We search 13 crystals of four elements for a formation energy of -0.5854 eV/atom, within 0.0600 eV/atom, running PBEsol in VASP on a single candidate at each step.

Earlier calculations provide the following values of the volume per atom for the candidates.

```
candidate            volume per atom (Å³)
ZnIn4As4S (R3m)                     26.62
Al7Co4CuRh2 (Amm2)                  12.08
TiVMo2N4 (P-6m2)                     9.40
SrCaPb2O6 (P4/mmm)                  14.97
Zr2NiPtSi2 (P2_1/m)                 15.35
AlGaB2N4 (Amm2)                      8.21
Ti4Ni3PtGe4 (P-43m)                 15.29
AlGa4In2Sb7 (Imm2)                  30.39
TiTaAlW (F-43m)                     15.98
Al2Cu2SeS3 (C2)                     18.83
Ga3InAs3P (Pm)                      23.34
Al3B3PN5 (Cm)                       10.34
Sr2ScNbO6 (I4/m)                    12.94
```

For crystals of four elements, earlier results indicate that the volume per atom and the formation energy mostly rise together. The search therefore picks candidates by their volume per atom.

The first candidate is ZnIn4As4S, with a formation energy of -0.2607 eV/atom. This is too high, so the next candidate has a smaller volume per atom: Ga3InAs3P, at 23.34 Å³. It gives -0.2752 eV/atom. Since the value is too high, the next choice is Al2Cu2SeS3, with a smaller volume per atom of 18.83 Å³. The calculation returns -0.7758 eV/atom. This concludes the search with no crystal found. The data collected so far, together with the rule that steers the search, require volume per atom between 18.83 Å³ and 23.34 Å³ for a crystal at -0.5854 eV/atom. None of the remaining candidates meets this condition. The closest case is that of Al2Cu2SeS3, at -0.7758 eV/atom, and the search stops after three runs.